The question is at which biaxial strain in the (0001) plane the mean nearest-neighbour distance of ZrSe2 (R-3m) reaches 2.7134 Å, within 0.0010 Å. We answer it with optB88-vdW calculations in VASP 6.6.1. No settings other than -1.5, -0.75, 0, +0.75 and +1.5 % can be used for a run.

The starting point is -1.5 %, with a result of 2.6960 Å. Known from physics: stretching a crystal usually moves its atoms apart. With the current value too low, the search moves to 0 % and obtains 2.7074 Å. A straight line through the two latest points gives about +0.79 %. We run the nearest available setting, +0.75 %, and get 2.7132 Å. Since this value is within the tolerance, we stop here, after three runs.